Using PW91 in SIESTA, the effective hole mass is calculated candidate by candidate until one of the 14 crystals of three elements comes within 0.07 mₑ of 1.67 mₑ. For each candidate, the minimum direct gap is already known from earlier calculations:

```
candidate         minimum direct gap (eV)
Al3P2N (I-4m2)                       0.83
BPC2 (P222_1)                        0.87
Ga4As3P (Cm)                         0.41
MgZnO2 (P-4m2)                       1.97
MgZn2O3 (P6_3mc)                     1.49
InBN2 (R3m)                          0.82
ScInO3 (R3c)                         2.53
YGaN2 (P-4m2)                        1.66
AlInAs2 (R3m)                        0.34
Mg3CdS4 (Amm2)                       2.49
CaGa2Se4 (I-4)                       2.27
ZrGeO4 (Cmmm)                        1.03
Ga5In3N8 (Pm)                        0.63
Zn6SeS5 (P3m1)                       1.74
```

Guided by earlier results for crystals of three elements, the search assumes that a larger minimum direct gap mostly means a larger effective hole mass.

The first candidate is AlInAs2, and its effective hole mass comes out as 0.07 mₑ. That is too low, so a crystal with a larger minimum direct gap comes next: MgZnO2, with 1.97 eV. It gives 0.80 mₑ. Since the value is below the target, a candidate with a larger minimum direct gap is chosen: Mg3CdS4, at 2.49 eV. Its result is 0.80 mₑ. The result falls short of the target. Moving to a larger minimum direct gap, the next candidate is ScInO3 (2.53 eV), which gives 1.72 mₑ. This is the crystal that was looked for, so the search ends here.